### Selection by minimum direct gap from crystals that contain indium

The task in this entry is to find, among 9 crystals that contain indium, one whose minimum direct gap is 0.266 eV within 0.020 eV. Each candidate is calculated separately with PBEsol+D3(BJ) in Quantum ESPRESSO 7.5. The structures used here had been relaxed beforehand with PBE+D3(BJ), not with the method of the calculations themselves.

The mean atomic mass of each candidate is already known and is listed below.

```
candidate   structure  mean atomic mass (u)
InS          P6_3/mmc                 73.44
InSe              R3m                 96.90
GaInSe2           R3m                 85.62
InTe         P6_3/mmc                121.21
GaIn3Se2S2        R3m                 79.53
InSe         P6_3/mmc                 96.90
GaInSeS          P3m1                 73.89
GaInSe2         P-6m2                 85.62
InSe             C2/m                 96.90
```

The choice is guided by a trend seen earlier for crystals that contain indium. Where the mean atomic mass is higher, the minimum direct gap is mostly smaller.

InS comes first and gives 0.697 eV.

The value exceeds the target. Next comes InSe (P6_3/mmc), with a higher mean atomic mass of 96.90 u, and it gives 0.258 eV.

With this result the crystal matches the target, and I stop.